**Finding the biaxial strain in the (10-10) plane that gives SiBPN4 (R3) the wanted band gap**

At what biaxial strain in the (10-10) plane does the band gap of SiBPN4 (R3) come to 3.98 eV, within 0.02 eV? This is settled by calculations with VASP using PBEsol. Because runs can be performed only at 0, +1.5, +3 and +4.5 %, the discussion that follows is confined to these settings.

Starting at 0 %, one obtains 4.10 eV. A value that is too high at the very end of the range leaves only the settings on one side to be tried, and the search accordingly moved to +3 %, where the result was 3.84 eV.

A linear estimate based on the two latest runs gives roughly +1.4 %, and the calculation at the closest available setting, +1.5 %, returns 3.98 eV. The result is therefore close enough to the target, and the search concluded after three runs.